To establish the biaxial strain in the (0001) plane at which the maximum zone-centre phonon frequency without LO shift of WMoSe4 (P-6m2) equaled 298 cm⁻¹ to within 1 cm⁻¹, a series of GFN1-xTB calculations was run in tblite. Only the settings -0.75, 0, +0.75 and +1.5 % were available for the calculations.

The first run, at 0 %, gave 305 cm⁻¹. The value so far was too high, so a second calculation was performed at +0.75 % to determine the direction. This gave 302 cm⁻¹. A straight line through the last two runs reached the target at about +1.75 %. The nearest available setting, +1.5 %, gave 298 cm⁻¹. The target of 298 cm⁻¹ was thus met within the tolerance, and no further runs were made.